**Screening films with (11-20) faces for a given surface energy**

The question here is which of 13 films with (11-20) faces has a surface energy of 0.59 J/m², within 0.10 J/m². The surface energy was calculated with PET-OMAD-S in UPET 0.3.1, for one candidate at a time.

For each candidate, the mean nearest-neighbour distance is already known from earlier calculations, as listed below.

```
candidate         crystal structure    film  mean nearest-neighbour distance (Å)
AlGa2AsP2(11-20)               P3m1   7.8 Å                                 2.35
Hf2Ti2C3N(11-20)               R-3m   7.9 Å                                 2.11
InAlN2(11-20)                   R3m   5.0 Å                                 1.90
Ga3AlAs4(11-20)                 R3m   6.0 Å                                 2.44
Mg2Cd3Te5(11-20)                R3m   6.9 Å                                 2.76
CdPbSeS(11-20)                  R3m   8.2 Å                                 2.60
MgPb3(11-20)                  P-6m2   7.0 Å                                 3.09
Hg2SeS(11-20)                  P3m1   4.2 Å                                 2.48
TiTaC2(11-20)                  R-3m   4.6 Å                                 2.12
SrPt2Si(11-20)               P6_222   4.1 Å                                 2.43
Al(11-20)                       hcp  21.5 Å                                 2.78
Cd2HgS3(11-20)                 P3m1   6.2 Å                                 2.47
MgZn2CdS4(11-20)                R3m   7.8 Å                                 2.32
```

The choice is guided by earlier results for films with (11-20) faces: those with a larger mean nearest-neighbour distance mostly have a lower surface energy. Starting with TiTaC2(11-20), we obtain a surface energy of 3.99 J/m². This is too high, so the next candidate should have a larger mean nearest-neighbour distance. We chose MgPb3(11-20), with a mean nearest-neighbour distance of 3.09 Å, which gives 0.39 J/m². The value lies below the target. A crystal with a smaller mean nearest-neighbour distance is therefore next: Al(11-20), whose mean nearest-neighbour distance is 2.78 Å. It gives 1.09 J/m². Taken together, the results so far and the rule that guided the search place the wanted crystal at a mean nearest-neighbour distance between 2.78 Å and 3.09 Å. None of the candidates not yet computed falls within this interval, so the search ends here. The closest result was obtained for MgPb3(11-20), at 0.39 J/m².